Tuning the mean nearest-neighbour distance of TiSn2S6 (single layer) by biaxial strain in its plane

For TiSn2S6 (single layer), the biaxial strain in its plane is sought that gives a mean nearest-neighbour distance of 2.5266 Å, with a tolerance of 0.0010 Å. All runs use PET-OMat-S in UPET 0.3.1. Calculations can be carried out at the following settings only: -1.5, -0.75, 0, +0.75 and +1.5 %.

An initial run at 0 % returns 2.5167 Å.

At this stage the result is too low, and stretching a crystal usually moves its atoms apart. Setting +0.75 % is therefore run next. It gives 2.5228 Å.

Estimate (straight line through the last two runs): about +1.22 %. Next run at +1.5 %, nearest available. Result: 2.5290 Å.

The search ends without a match. Settings +0.75 % and +1.5 % are adjacent, and their results bracket the target of 2.5266 Å, yet both fall outside the tolerance. The closest is +1.5 %, giving 2.5290 Å. Linear interpolation between them places the target at about +1.21 %.

The following table lists the runs in full, in the order in which they were done.

| strain (%) | mean nearest-neighbour distance (Å) |
|---|---|
| 0 | 2.5167 |
| 0.75 | 2.5228 |
| 1.5 | 2.5290 |